The task is to pick out, from 9 crystals of space group C2, a crystal whose formation energy is -0.3546 eV/atom within 0.0400 eV/atom. Each candidate is calculated in turn with PBE, using GPAW.

Earlier calculations give the volume per atom for every candidate, as follows:

```
candidate     volume per atom (Å³)
Zr3Si3N8                     12.07
CdHg5S6                      26.04
Zr3Ge3N8                     13.04
CdHg5Se6                     28.58
Ta3NbGe2Se2                  17.75
Ge3Sn3N8                     13.38
InTlCu2Se2S2                 24.19
CdHg5Te6                     33.16
PdPtF8                       13.72
```

For crystals of space group C2, earlier results suggest that the volume per atom and the formation energy mostly rise together: a larger volume per atom tends to mean a higher formation energy. I chose the candidates with this in mind.

First came CdHg5S6. Its formation energy came out at -0.2312 eV/atom. The result lies above the target. The next candidate was InTlCu2Se2S2, with a smaller volume per atom of 24.19 Å³, and it gave -0.3550 eV/atom. That matches the target of -0.3546 eV/atom within the tolerance, so this is the crystal I was looking for. It took two runs to find it.